## A search among crystals with the rock-salt structure for a given density of states near the Fermi level: progress report

Which of the 10 crystals with the rock-salt structure reaches a density of states near the Fermi level of 0.38 states/eV per atom, within 0.02 states/eV per atom? We answer this by calculating candidates one at a time with PBEsol in Quantum ESPRESSO. The crystal structures were relaxed beforehand with PBE, a different method from the one used for these values. The candidates and their known mean atomic mass are listed in the table.

\begin{tabular}{lr}
\hline
candidate & mean atomic mass (u) \\
\hline
ZrN & 52.62 \\
TiN & 30.94 \\
MnO & 35.47 \\
TiC & 29.94 \\
ScN & 29.48 \\
CdTe & 120.00 \\
SiC & 20.05 \\
SiPb & 117.64 \\
YSi & 58.50 \\
HfN & 96.25 \\
\hline
\end{tabular}

Among crystals with the rock-salt structure, a higher mean atomic mass has mostly gone together with a higher density of states near the Fermi level in earlier results. That trend helps decide which candidate to try next.

Our first calculation was for TiC. Its density of states near the Fermi level is 0.15 states/eV per atom.

The result is below the target, which points to a crystal with a higher mean atomic mass. Next is YSi (58.50 u), giving 0.89 states/eV per atom.

Drawing a straight line through the last two results, we expect the target at a mean atomic mass of roughly 38.82 u. MnO, with 35.47 u, is the nearest remaining candidate and gives 0.46 states/eV per atom.

A linear estimate from the two most recent results gives a mean atomic mass of about 31.19 u. The nearest remaining crystal is TiN, with 30.94 u, and it gives 0.42 states/eV per atom.

After four runs, we stop here without a suitable crystal. To meet the target of 0.38 states/eV per atom, the mean atomic mass should lie between 29.94 u and 30.94 u, as both our results and the search rule indicate. No remaining candidate has mean atomic mass in that interval. The closest we came was TiN, with 0.42 states/eV per atom.